At which strain along [010] under uniaxial stress does WMoO6 (Amm2) reach a density of 5.349 g/cm³, within 0.005 g/cm³? We determine this by PBE calculations with VASP 6.6.1. Keep in mind that calculations are possible at -1.5, 0, +1.5 and +3 % and at no other settings.

We start at 0 % and obtain 5.383 g/cm³. Known from physics: stretching a crystal usually lowers its density. With the current value too high, the search moves to +1.5 % and obtains 5.348 g/cm³. This is within tolerance. The answer is +1.5 %, where the value is 5.348 g/cm³ (target 5.349 g/cm³, two runs in total).